### Screening crystals that contain sulfur for a target band gap

Among 14 crystals that contain sulfur, which one has a band gap of 3.3 eV to within 0.1 eV? I find out by calculating candidates one by one with HSE06@PBE, in GPAW. The structures used here had been relaxed beforehand with PBE+D3(BJ), not with the method of the calculations themselves.

The table below gives the known mean atomic mass of all candidates.

| candidate | structure | mean atomic mass (u) |
|---|---|---|
| W4SeS7 | Cm | 86.56 |
| ZrSn3Se6S2 | P3m1 | 82.11 |
| HfPtSe2S2 | Pm | 99.27 |
| Al2Ga2In4Se5S3 | Pm | 71.48 |
| CaBiS2F | P4/nmm | 66.44 |
| LiS2ClO2 | Imm2 | 23.08 |
| PtSn2Se4S2 | Cm | 90.28 |
| Ga3InSe2S2 | Pm | 68.26 |
| Al4In4Se5S3 | Pm | 66.14 |
| Sn2SeS3 | Pmc2_1 | 68.76 |
| HfS2 | CdI2 type | 80.87 |
| GeSnS4 | I4_1/a | 53.26 |
| ZrPtSe2S2 | Pm | 84.73 |
| WMo2Se4S2 | Cm | 83.97 |

Earlier results for crystals that contain sulfur show that those with a higher mean atomic mass mostly have a smaller band gap, and I use this to guide the choice.

I start with WMo2Se4S2 and obtain 1.3 eV.

Since the result lies below the target, I choose a candidate with a lower mean atomic mass. It is LiS2ClO2 (23.08 u), and the result is 3.3 eV.

With this result the crystal matches the target, and I stop.